### Search for a given volume per atom among crystals that contain indium

This entry seeks, among 14 crystals that contain indium, one with a volume per atom of 26.57 Å³, within 0.40 Å³. The volume per atom is calculated for one candidate at a time with PBE+D3(BJ) in the unnamed plane-wave code. For every candidate the mean atomic mass is already available:

```
candidate,mean atomic mass (u)
LiInI4 (R-3m),104.89
In2SbBr (Cm),107.83
NaInI4 (P3m1),107.57
InBiSe3 (R3m),112.14
Ga9In3TeSe2S9 (P31m),64.42
GaIn3SeS3 (Pm),73.67
AlInSeS (P3m1),63.21
InCuI4 (P3m1),114.33
InB5P6 (Amm2),29.56
InBiTe2S (R3m),122.21
In8TeSe6S (Cm),97.00
GaInSeS (P-6m2),73.89
InS (R3m),73.44
ScNb2InSe4S4 (Cm),65.81
```

The choice is guided by earlier results for crystals that contain indium: those with a higher mean atomic mass mostly have a larger volume per atom.

1. Starting with In2SbBr gives 32.89 Å³.
2. Since the result exceeds the target, InS follows, its mean atomic mass being lower at 73.44 u. The result is 26.21 Å³.

After two runs, InS is found to meet the target with a result of 26.21 Å³.